We looked for the biaxial strain in the (001) plane at which the strain normal to the plane of AgAuS (Fddd) comes to -1.8 %, allowing a tolerance of 0.4 %. Each run used PBEsol in VASP. Calculations are available only at the following settings: -2.4, -1.2, +1.2 and +2.4 %.

At -2.4 %, the starting point, the result is 4.6 %.

The value so far is too high. Since a crystal that is stretched in a plane usually gets thinner across it, the next setting to try is +1.2 %, which gives -2.0 %.

That meets the target within the tolerance, which ends the search after two runs.